We want to find the strain along [010] under uniaxial stress at which Cs3RbCl4 (Cmmm) has a band gap of 4.91 eV, give or take 0.01 eV. The runs use PBE in GPAW 26.7.0. The set of settings that can be run is fixed to -1, 0, +1 and +2 %.

At +1 %, the first calculation comes out at 4.93 eV.

This is too high. To find out which way the value moves, we make a second run at -1 % and get 4.98 eV.

Drawing a straight line through the last two points puts the target near +1.8 %. We run at +2 %, the closest setting we can use, and get 4.88 eV.

Between +1 % and +2 %, two adjacent settings, the result crosses 4.91 eV, but neither lands within the tolerance. The nearest result is 4.93 eV, from +1 %. Interpolating linearly between them gives an estimate of about +1.4 %.

The runs described above are collected below in the order they were made.

| strain (%) | band gap (eV) |
|---|---|
| 1 | 4.93 |
| -1 | 4.98 |
| 2 | 4.88 |